Calculations with PBEsol in VASP show at which pressure the mean nearest-neighbour distance of SrTi2PbS6 (P4/mmm) comes to 2.5186 Å, within 0.0010 Å. We can compute results at 0, 1, 2 and 3 GPa, and at no other setting.

The first run, at 0 GPa, gives 2.5474 Å. The current result is too high. Because pressure usually brings the atoms closer together, the search turned to 2 GPa, which gave 2.5283 Å. A straight line through the last two runs reaches the target at about 3.0 GPa. The nearest available setting is 3 GPa. It gives 2.5193 Å. The result lies within the tolerance. No further runs are needed.